## Matching a wanted electron affinity among films that contain phosphorus

Which of 13 films that contain phosphorus has an electron affinity of 3.826 eV, within 0.050 eV? To answer this, the candidates are calculated one at a time with PBEsol in VASP 6.6.1. For each candidate, the band gap is already known from earlier calculations. The following table gives these values.

<table>
<tr><th>candidate</th><th>crystal structure</th><th>film</th><th>band gap (eV)</th></tr>
<tr><td>Cd2PCl(11-20)</td><td>–</td><td>9 Å, P at the surface</td><td>0.90</td></tr>
<tr><td>BPC2(110)</td><td>P222_1</td><td>5.7 Å</td><td>0.20</td></tr>
<tr><td>Ga5As3P2(100)</td><td>Imm2</td><td>5.9 Å</td><td>0.19</td></tr>
<tr><td>AlGa2SbP2(11-20)</td><td>–</td><td>8 Å, Sb at the surface</td><td>0.84</td></tr>
<tr><td>Ga2InP3(100)</td><td>I-4m2</td><td>5.9 Å</td><td>0.23</td></tr>
<tr><td>Al3Ga2AsP4(010)</td><td>Cm</td><td>7.8 Å</td><td>1.17</td></tr>
<tr><td>ZnP2(001)</td><td>P4_32_12</td><td>4.6 Å</td><td>1.50</td></tr>
<tr><td>GaP(110)</td><td>zinc blende</td><td>9.6 Å</td><td>0.85</td></tr>
<tr><td>AlGa2P3(100)</td><td>C2</td><td>11.6 Å</td><td>1.08</td></tr>
<tr><td>InP(110)</td><td>zinc blende</td><td>8.4 Å</td><td>1.27</td></tr>
<tr><td>Zr4P4C(100)</td><td>I4/mmm</td><td>4.6 Å</td><td>0.51</td></tr>
<tr><td>AlIn2As2P(010)</td><td>Imm2</td><td>6.2 Å</td><td>0.45</td></tr>
<tr><td>AlGa2AsP2(11-20)</td><td>P3m1</td><td>3.9 Å</td><td>1.80</td></tr>
</table>

The choice is guided by earlier results. For films that contain phosphorus, those with a larger band gap mostly show a smaller electron affinity.

First, AlGa2P3(100) is calculated. The result is 4.357 eV. The result is too high. The next candidate is AlGa2AsP2(11-20), with a larger band gap of 1.80 eV. It gives 3.807 eV. So this crystal meets the target of 3.826 eV. The search stops.